Using PBEsol in the unnamed plane-wave code, we look for the biaxial strain in the (11-20) plane that brings the in-plane stress of V5CN4 (R-3m) to 6.90 GPa, within 1.00 GPa. The set of allowed settings is limited to -2, -1, +1 and +2 %.

The first run, at −1 %, gives −6.67 GPa.

We know that more stretching needs more tensile stress. With the current value too low, this points to +2 % as the next setting, which gives 11.97 GPa.

A straight line through the last two runs reaches the target at about +1.2 %. The nearest available setting is +1 %, which gives 6.26 GPa.

That is close enough to 6.90 GPa, and no further runs are needed.